### Al7GaP4N4 (Pm): volume per atom against pressure

Target: volume per atom of Al7GaP4N4 (Pm) at 14.261 Å³ ± 0.030 Å³. Variable: pressure. Method PBEsol, program VASP. Runs are available only at 0, 2, 4 and 6 GPa.

First run at 0 GPa gives 14.926 Å³. 2 GPa was chosen next because pressure lowers the volume per atom and the value so far is too high. It gives 14.681 Å³.

Estimate by straight line: 5.4 GPa. Next run at 6 GPa: 14.241 Å³. This is within the tolerance around the target of 14.261 Å³, so the search ends here after three runs.